## A chosen effective electron mass sought among crystals of space group I-4

The question was which of 11 crystals of space group I-4 has an effective electron mass of 0.29 mₑ, within 0.03 mₑ. The effective electron mass was calculated with LDA in SIESTA 5.4.2, for one candidate at a time. From earlier calculations, the following values of band gap are available for the candidates:

| candidate | band gap (eV) |
|---|---|
| CuAg2PS4 | 1.21 |
| BaCdW2O8 | 2.66 |
| ZnIn2Te4 | 0.83 |
| LiGeBSe4 | 1.55 |
| LiGeBS4 | 2.28 |
| Na2SbPN4 | 2.52 |
| CaZrTiPbO6 | 2.56 |
| SiGeSn2O8 | 1.46 |
| SrMo2PbO8 | 2.62 |
| Al2CdTe4 | 1.67 |
| LiGeBO4 | 4.61 |

Among crystals of space group I-4, earlier results indicate that the effective electron mass is mostly larger where the band gap is larger. This served as a guide in the search.

The first candidate taken was LiGeBS4, and its effective electron mass came out as 0.75 mₑ.

Too high a result was obtained, and the next candidate, CuAg2PS4, was picked for its smaller band gap of 1.21 eV. Its result is 0.20 mₑ.

A linear estimate from the last two results places the target at a band gap of about 1.39 eV. The nearest remaining candidate is SiGeSn2O8, at 1.46 eV, which gave 0.21 mₑ.

To bring the result up, Al2CdTe4 was taken next, as its band gap of 1.67 eV is larger. It gave 0.29 mₑ.

This lies within the tolerance, and the search was stopped after four runs, with this crystal as the result.